For MoTeSe (R3m), the biaxial strain in the (0001) plane is sought at which the volume per atom comes to 21.55 Å³, with a tolerance of 0.06 Å³. Each run is an LDA calculation in CP2K 2026.2. Calculations are available only at -2.4, -1.2, 0, +1.2 and +2.4 %.

Beginning at 0 %, the calculation returns 22.01 Å³.

So far the value is too high. It is known that stretching a crystal usually gives it more volume. The next run accordingly used -1.2 % and obtained 21.69 Å³.

The direction was right, but the step fell short, so the search proceeds to -2.4 %. The result is 21.37 Å³.

The search ends without a suitable setting. The target 21.55 Å³ lies between the results for the neighbouring settings -2.4 % and -1.2 %, but neither falls within the tolerance. The closest is -1.2 %, with 21.69 Å³, and a straight line between the two results reaches the target at about -1.7 %.